# Reaching a target minimum direct gap in GaP (zinc blende) by varying the biaxial strain in the (001) plane

Goal: a minimum direct gap of 1.35 eV for GaP (zinc blende), within 0.02 eV, by choosing the biaxial strain in the (001) plane. Method: PBE, run in CP2K. Only the settings -0.8, 0, +0.8 and +1.6 % are open to us.

The starting point is 0 %. There the value is 1.49 eV. We are above the target. To learn the direction, a second run is needed. At −0.8 % it gives 1.54 eV.

Fitting a straight line to the last two runs gives about +2.24 %. So the next run is at +1.6 %. It gives 1.24 eV. By a linear estimate, the target lies at about +0.72 %. The nearest setting available is +0.8 %, which yields 1.36 eV. That result is close enough to the target of 1.35 eV. The search stops here.

Here is the full list of runs, in the order in which they were made.

| strain (%) | minimum direct gap (eV) |
|---|---|
| 0 | 1.49 |
| −0.8 | 1.54 |
| 1.6 | 1.24 |
| 0.8 | 1.36 |